# Searching crystals of four elements for a target formation energy

Which of 13 crystals of four elements has a formation energy of -0.5420 eV/atom, within 0.0500 eV/atom? We calculate the formation energy for one candidate at a time, with r2SCAN in the unnamed plane-wave code.

Past calculations have worked out the mean nearest-neighbour distance for each of these crystals. The table below collects them.

```
candidate,mean nearest-neighbour distance (Å)
MnPbPF (P4/nmm),2.447
In2CuAg4Pd (Pmm2),2.809
AlInTlAs3 (Cm),2.529
Nb2MoCN2 (P-6m2),2.194
LiAgAuSn (F-43m),2.859
TaNbRuW (F-43m),2.756
Ta2Al8NiCu (P4/mmm),2.630
ZnInAsSe (R3m),2.497
Y2GaInO6 (P-6m2),2.060
Al5SbAsP3 (R3m),2.413
Al2GaInSb4 (P3m1),2.690
CsK3Tl4O4 (P1),2.469
Ti2VCN2 (I4mm),2.072
```

A rule of thumb guides the next pick. In earlier results for crystals of four elements, those with a larger mean nearest-neighbour distance mostly have a higher formation energy.

TaNbRuW comes first. It gives -0.1272 eV/atom.

That is too high. So the next crystal should have a smaller mean nearest-neighbour distance. We pick Ta2Al8NiCu, with 2.630 Å. It gives -0.0761 eV/atom.

This goes the wrong way. Ta2Al8NiCu did not follow the trend, which shows that the mean nearest-neighbour distance alone does not decide. We continue. To bring the value down, we need a smaller mean nearest-neighbour distance. CsK3Tl4O4 has 2.469 Å and gives -1.0840 eV/atom.

A linear estimate points to a mean nearest-neighbour distance near 2.556 Å. The nearest remaining candidate is AlInTlAs3, with 2.529 Å. Its result is -0.3118 eV/atom.

A straight line through the last two results puts the target at a mean nearest-neighbour distance of about 2.511 Å. Of the crystals left, ZnInAsSe comes closest, at 2.497 Å. It gives -0.5720 eV/atom.

That is close enough to -0.5420 eV/atom. The search among the crystals ends here.